# Tuning the mean nearest-neighbour distance of Ba2ZrTiO6 (P4/mmm) by pressure

The aim is to find the pressure at which Ba2ZrTiO6 (P4/mmm) has a mean nearest-neighbour distance of 2.150 Å, to within 0.002 Å. The runs use rigid-ion Morse in LAMMPS 22 Jul 2025. Only the settings 0, 2, 4, 6 and 8 GPa are available, so the search is limited to these values.

Run one is at 0 GPa. It gives 2.181 Å. The value so far is too high. Since pressure usually brings the atoms closer together, we move to 2 GPa, which gives 2.172 Å. The linear estimate from the last two runs puts the target near 6.9 GPa. We run at 6 GPa, the closest setting available, and get 2.157 Å. Following a straight line through the two latest results, the target should lie near 7.9 GPa. The run at 8 GPa, the nearest setting, gives 2.150 Å. This meets the target of 2.150 Å within the tolerance. The search is complete.